**Searching crystals that contain calcium for a target formation energy**

We screened 13 crystals that contain calcium for a formation energy of -0.81 eV/atom, within 0.10 eV/atom, by calculating one candidate at a time with r2SCAN in VASP.

The volume per atom of each candidate, known from earlier calculations, is listed below.

| candidate | structure | volume per atom (Å³) |
|---|---|---|
| CaCl2 | Pnnm | 28.090 |
| Ca2Pb | antifluorite | 36.544 |
| CaLiP | P-62m | 19.427 |
| Ca3SiO | Pm-3m | 20.859 |
| CaCo2O4 | Pnma | 9.351 |
| CaLi2 | cubic Laves | 28.630 |
| SrCaNi8Sn4 | I422 | 16.630 |
| CaMg3Te8 | R-3 | 31.139 |
| SrCa2Se3 | P-3m1 | 27.758 |
| Ca3Sn2O7 | Cmcm | 13.210 |
| CaCdPb | P-62m | 27.802 |
| CaMg2CdO4 | Cm | 14.361 |
| Ca2ZrSnO6 | Fm-3m | 13.458 |

The selection relied on a trend observed earlier for crystals that contain calcium: where the volume per atom was larger, the formation energy was mostly higher as well.

1. The first candidate was SrCa2Se3, with a calculated formation energy of -2.33 eV/atom.
2. The result fell short of the target, so a candidate with a larger volume per atom was calculated next. For Ca2Pb, with 36.544 Å³, the result was -0.70 eV/atom.
3. Since the value exceeded the target, the next candidate was chosen with a smaller volume per atom. The calculation for CaMg3Te8 (31.139 Å³) yielded -0.83 eV/atom.

This crystal was accordingly the one sought, and no further candidates were examined after three runs.